Search over biaxial strain in the (11-20) plane for ZrHf5N6 (P-6m2), target volume per atom 11.34 Å³ within 0.03 Å³, using PBE in VASP 6.6.1. The settings are limited to -3.6, -2.4, -1.2 and 0 %.

At 0 % the result is 11.76 Å³.

The result so far is too high, and stretching a crystal usually gives it more volume. -1.2 % is therefore next and gives 11.55 Å³.

A straight line through the last two results points to about -2.4 %. -2.4 % is the nearest setting and gives 11.35 Å³.

That meets the target of 11.34 Å³ within tolerance after three runs. Search complete.